Finding the strain along [0001] under uniaxial stress that gives AlIn2P3 (P3m1) the wanted minimum direct gap

At which strain along [0001] under uniaxial stress does the minimum direct gap of AlIn2P3 (P3m1) reach 1.025 eV, within 0.010 eV? I ran PBE calculations in VASP to find out. The settings we could run are -1.6, -0.8, 0, +0.8 and +1.6 %. Nothing in between was computed.

First run at 0 %: 1.055 eV. The value is above the target, but one run says nothing about the slope. A second run at -1.6 % gives 1.158 eV. A linear estimate gives about +0.47 %. The closest available setting is +0.8 %, with 1.000 eV. The target of 1.025 eV lies between the results for 0 % and +0.8 %, which are neighbouring settings, but neither result is within the tolerance. The closest is +0.8 %, with 1.000 eV. A straight line between the two results reaches the target at about +0.44 %.